For BaCaZr2O6 (P4/mmm), the pressure is varied until the mean nearest-neighbour distance comes to 2.2332 Å within 0.0020 Å. Method: PBE, program: GPAW 26.7.0. Runs are possible only at the following settings: 0, 2.5, 5 and 10 GPa.

The first run is made at 0 GPa. Result: 2.2445 Å. The value so far is too high. Since pressure usually brings the atoms closer together, the next setting was taken on the side this indicates: 5 GPa, which gave 2.2218 Å. By a straight line through the two latest results, the target lies at about 2.5 GPa. The run at 2.5 GPa, nearest to it, gives 2.2327 Å. This falls within the tolerance, so no further settings were tried.